We have 15 crystals of three elements and want one whose volume per atom is 24.3 Å³, give or take 0.9 Å³. We calculate the volume per atom for one candidate after another with PBE in VASP 6.6.1.

We start with what we have, the mean atomic mass of every candidate:

```
candidate           mean atomic mass (u)
Cu4SO (P-43m)                      50.37
GaIn3O6 (R-3)                      51.02
Ho7Cr4Sn13 (Pm)                   121.07
Co2SiGe (Pmma)                     54.65
Cs12BiSb3 (Pm-3m)                 135.57
Na3Li3Bi2 (P3m1)                   63.47
Rb2PdCl4 (P4/mmm)                  59.88
Ca3SbN (Pm-3m)                     51.20
ScAlN2 (Cm)                        24.99
Fe2Co3Ni5 (P4/mmm)                 58.20
Mn2Ru3Si3 (Pbam)                   62.17
Mn4Sb3As (P-6m2)                   82.49
MoSiGe (P4/mmm)                    65.55
BaRu2As2 (I4/mmm)                  97.86
Ga8SbP7 (Cm)                       56.02
```

If we look at earlier results for crystals of three elements, a higher mean atomic mass mostly comes with a larger volume per atom. We choose the next candidate with that in mind.

1. We try GaIn3O6 first and find 13.0 Å³.
2. The result is below the target, so we go for a higher mean atomic mass. With Mn4Sb3As, at 82.49 u, we get 19.3 Å³.
3. The linear estimate from our last two results points to a mean atomic mass of about 107.47 u. We take BaRu2As2, nearest at 97.86 u, and get 21.7 Å³.
4. A straight line through the last two results aims at a mean atomic mass near 114.51 u. So we run Ho7Cr4Sn13, whose mean atomic mass of 121.07 u is the closest left, and get 24.7 Å³.

That is the one we want, so we stop the search after four runs.